## Finding a crystal with a set Debye temperature among crystals of four elements

Which of 9 crystals of four elements has a Debye temperature of 452 K, within 10 K? Candidates are calculated one at a time, using SevenNet-0 in SevenNet.

The mean nearest-neighbour distance of every candidate is known from earlier calculations. It is listed below.

| candidate | structure | mean nearest-neighbour distance (Å) |
|---|---|---|
| Al2In2BP5 | Cm | 2.2675 |
| ZrHfMoN3 | P3m1 | 2.2240 |
| HgSnTeSe | Ima2 | 2.8462 |
| Mg3HgSeS3 | P3m1 | 2.5133 |
| Sr2ZrSnO6 | P4mm | 2.2107 |
| TaVBi2O8 | P2/c | 1.9011 |
| MgZn6CdS8 | P-42m | 2.3870 |
| BaSrIn2O5 | Cm | 2.2154 |
| MgGeSnO5 | Amm2 | 1.9595 |

Earlier results for crystals of four elements show a trend. Those with a larger mean nearest-neighbour distance mostly have a lower Debye temperature. This guides the choice.

First up: Al2In2BP5, with a calculated Debye temperature of 348 K. Too low. MgGeSnO5, with a smaller mean nearest-neighbour distance of 1.9595 Å, comes next. It yields 503 K. That is too high. The next candidate has a larger mean nearest-neighbour distance: Sr2ZrSnO6, at 2.2107 Å. It gives 434 K. The search ends without a match. Based on the results so far and the rule that guided the search, the wanted crystal should have a mean nearest-neighbour distance between 1.9595 Å and 2.2107 Å. No untried candidate falls in that range. The closest result was that of Sr2ZrSnO6, at 434 K.